# Matching a target effective electron mass within a set of crystals that contain arsenic

Which of 15 crystals that contain arsenic has an effective electron mass of 3.741 mₑ, within 0.100 mₑ? To find out, we calculate the effective electron mass for one candidate after another with PBE in SIESTA. Before these calculations, all structures were relaxed with PBEsol. From previous calculations we already know the minimum direct gap of each candidate. These values are listed here.

```
candidate,structure,minimum direct gap (eV)
GaAlAs2,Cm,1.045
LiScAs2O7,C2,3.669
Ga4InAs2P3,R3m,0.926
AlGaIn2As4,Pmm2,0.446
Al3In2As4P,Imm2,1.252
Al6Sb5As,Pm,0.803
Al3Ga2As4P,I-4m2,1.325
Ga3In2As3P2,Cm,0.597
Ga6SbAsP4,Cm,0.879
AlIn4As3P2,C2,0.642
In3AsO6,R3,2.203
RbKY2Cd2As4,Cm,0.890
Y2AlGaAs4,Cm,0.707
FeAsS,P2_1/c,0.946
In7AsP6,Cm,0.645
```

Earlier results for crystals that contain arsenic show that those with a larger minimum direct gap mostly have a larger effective electron mass, and this guides which candidate to try next.

For AlIn4As3P2, the first candidate, the calculation yields 0.049 mₑ. Because the result is too low, we choose In3AsO6 next, whose minimum direct gap of 2.203 eV is larger. Its value is 3.760 mₑ. Since the result agrees with the target value, 3.741 mₑ, within the tolerance, this is the crystal we wanted.